I wanted to find the biaxial strain in the (100) plane at which the density of Sr2Pd4SbAs2P (P4mm) reaches 7.06 g/cm³, within 0.01 g/cm³, using PBE calculations in VASP. The available settings are limited to 0, +0.8, +1.6 and +2.4 %, and I have no runs at any other value.

At 0 %, the first result was 7.24 g/cm³. The value so far is too high. Since stretching a crystal usually lowers its density, I moved to +0.8 %, which gave 7.17 g/cm³.

From a straight line through the last two runs I expected the target near +2.06 %. The run at +2.4 %, the nearest setting, gave 7.03 g/cm³. The target lies between the results at +0.8 % and +2.4 %, so I ran +1.6 % next. It gave 7.10 g/cm³. I found no setting that gives 7.06 g/cm³ within the tolerance. The settings +1.6 % and +2.4 % are adjacent, and their results lie on either side of the target without reaching it. Of the two, +2.4 % comes closest with 7.03 g/cm³. Interpolating linearly, the target would be reached at about +2.06 %.